K3TaNb2O9 (Amm2): search over biaxial strain in the (100) plane for a target effective electron mass

I want to find the biaxial strain in the (100) plane at which the effective electron mass of K3TaNb2O9 (Amm2) reaches 0.646 mₑ, within 0.009 mₑ, using PBEsol calculations in SIESTA. The structures are not relaxed at this level. I took them from an r2SCAN relaxation done beforehand. For this, I am restricted to runs at 0, +1.5, +3 and +4.5 %.

At 0 % the result is 0.463 mₑ.

My starting point was already at the end of the range, and the result there was too low. That leaves only one direction to go, so the next run was +1.5 %, which gave 0.517 mₑ.

The linear estimate from the last two runs is about +5.1 %. I used +4.5 %, the closest setting, and got 0.645 mₑ.

This is within tolerance, so the search ends after three runs.

I list every run so far below, in the order in which it was made.

```
strain (%)  electron mass (mₑ)
0                        0.463
1.5                      0.517
4.5                      0.645
```